Strain normal to the plane of CdGeP2 (I-42d) as a function of biaxial strain in the (001) plane

At which biaxial strain in the (001) plane does the strain normal to the plane of CdGeP2 (I-42d) come to 1.12 %, within a tolerance of 0.10 %? This is established through calculations with r2SCAN using the unnamed plane-wave code. For this purpose, computations are limited to the values -1, -0.5, +0.5 and +1 %.

At +0.5 %, the first run produces a value of −0.58 %. The result so far is too low. The relation that a crystal that is stretched in a plane usually gets thinner across it determines the side on which the search continues, and the calculation at −0.5 % yields 0.58 %. According to a linear estimate from the last two runs, the target lies at about −0.97 %. The calculation is carried out at −1 %, the nearest available setting, and produces 1.15 %. This value lies within the tolerance, and the search concludes.

The runs described above are listed in the following table in the order in which they were carried out.

```
strain (%),normal strain (%)
0.5,-0.58
-0.5,0.58
-1,1.15
```